# Selection of a crystal with a target formation energy from crystals of space group Cmm2

The question is which of 11 crystals of space group Cmm2 has a formation energy of -1.0220 eV/atom, within 0.1000 eV/atom. Candidates were calculated one after another with r2SCAN using VASP. The candidates are listed below together with their volume per atom, as determined in earlier calculations.

```
candidate     volume per atom (Å³)
TaAu3Te2S2                  28.329
Ti2NbVO8                    10.723
Mg3Zn3Cd2Se8                25.458
Ti2VWS8                     18.799
Hf2TiNbSe8                  24.565
ZnSn2O3                     17.654
Si3Ge2PbC2                  16.857
Hf2NbFeO8                   11.779
IrRuW2O8                    11.080
NbSi3Ge2C2                  15.572
Ba3ZrTi2O9                  13.649
```

The selection was guided by earlier results for crystals of space group Cmm2, in which a larger volume per atom is mostly accompanied by a higher formation energy.

1. For Ba3ZrTi2O9, the first candidate, the calculation gave -3.5190 eV/atom.
2. As the value fell short of the target, Hf2TiNbSe8, whose volume per atom is larger at 24.565 Å³, was calculated next and gave -1.1714 eV/atom.
3. Drawing a straight line through the last two results gives a volume per atom of about 25.260 Å³. Calculation of Mg3Zn3Cd2Se8, the nearest remaining candidate at 25.458 Å³, yielded -1.0451 eV/atom.

The target is met by Mg3Zn3Cd2Se8, at -1.0451 eV/atom.